### What pressure gives HgTe (zinc blende) the wanted transverse speed of sound

For HgTe (zinc blende) I look for the pressure that brings the transverse speed of sound to 1.23 km/s, give or take 0.02 km/s, using PBEsol in Quantum ESPRESSO. I can only run the calculations at 0, 2, 4 and 8 GPa.

The first setting I try is 0 GPa. Result: 1.34 km/s. My first run was at one end of the range of settings, and its value came out too high. That leaves only settings on one side, so I ran 2 GPa next. It gives 1.26 km/s. That moved the right way but not far enough, so I go further, to 4 GPa. It gives 1.18 km/s. Neither 2 GPa nor 4 GPa gets within the tolerance of the target, although 1.23 km/s lies between their results and no setting lies between them. I record 2 GPa as closest, at 1.26 km/s. By linear interpolation, 1.23 km/s would be reached at about 2.8 GPa.